**Target density for Sr2ZrSnO6 (Pmm2): scan of pressure**

Sought: the pressure at which Sr2ZrSnO6 (Pmm2) has a density of 6.18 g/cm³, within 0.02 g/cm³. Calculations with PBEsol in VASP 6.6.1. Of all settings, only 0, 4, 8 and 12 GPa can be used for runs.

Starting at 0 GPa, the result is 5.80 g/cm³. Current value: too low. Because pressure raises the density, the search moves to 4 GPa and obtains 5.94 g/cm³.

A straight line through the last two results points to about 10.9 GPa. The nearest setting, 12 GPa, gives 6.19 g/cm³. That matches 6.18 g/cm³ within tolerance, and the search stops here, after three runs.

Runs in chronological order:

\begin{tabular}{lr}
\hline
pressure (GPa) & density (g/cm³) \\
\hline
0 & 5.80 \\
4 & 5.94 \\
12 & 6.19 \\
\hline
\end{tabular}